**Finding a crystal with a given band gap among crystals that contain germanium**

B3LYP calculations in VASP, done one candidate at a time, are used to find which of 13 crystals that contain germanium has a band gap within 0.100 eV of 3.697 eV. The atomic positions and cell shapes had already been relaxed with PBEsol, not with the method used for these calculations. Each candidate is listed with its mean atomic mass, which is known beforehand.

| candidate | structure | mean atomic mass (u) |
|---|---|---|
| Ti4GeSnO12 | C2 | 31.93 |
| SrTi2GeO6 | P4/mmm | 35.20 |
| NaLiGeTeO6 | R3 | 32.62 |
| Si3Ge3N8 | R-3m | 29.59 |
| Ge2SiN4 | R3m | 32.77 |
| GeSnTeSe | R3m | 99.48 |
| Si7Ge8Sn | P-4m2 | 56.02 |
| Si4Ge5Sn | I-4m2 | 59.42 |
| HfSi4GeN8 | F-43m | 33.97 |
| GeSnO4 | Cmmm | 42.56 |
| Ge2SiN4 | Cc | 32.77 |
| Si2Ge | P3m1 | 42.93 |
| SiGeSnO6 | P1 | 35.05 |

Earlier results for crystals that contain germanium show that those with a higher mean atomic mass mostly have a smaller band gap, and we use this to guide the choice.

The first candidate is GeSnTeSe, and its band gap comes out as 0.818 eV. The value is too low. Si4Ge5Sn, whose mean atomic mass is lower at 59.42 u, comes next and gives 1.364 eV. Since the result is below the target, the next candidate should have a lower mean atomic mass. We choose Ti4GeSnO12 (31.93 u), which gives 5.456 eV. We next take Si2Ge, whose mean atomic mass of 42.93 u is closest to the linear estimate of 43.75 u from the last two results. It gives 1.708 eV. From a straight line through the two most recent results, the target corresponds to a mean atomic mass of about 37.09 u. The closest remaining crystal is SrTi2GeO6 (35.20 u), with a result of 3.692 eV. This crystal therefore meets the target of 3.697 eV, and the search is complete.